The aim here is to find the biaxial strain in the (0001) plane at which the density of Ti8C5 (R-3m) equals 4.59 g/cm³ to within 0.01 g/cm³. The calculations use PET-OMAD-S as implemented in UPET. Calculations are available only at 0, +0.5, +1 and +1.5 %.

The first run, at 0 %, gives 4.69 g/cm³. It is known that stretching a crystal usually lowers its density. Given a result that is too high, the search continued with +0.5 %, which gave 4.66 g/cm³.

A straight line through the previous two results crosses the target at about +1.67 %. Taking the nearest available setting, +1.5 %, yields 4.59 g/cm³. This meets the target 4.59 g/cm³ within the tolerance, and no further run is needed.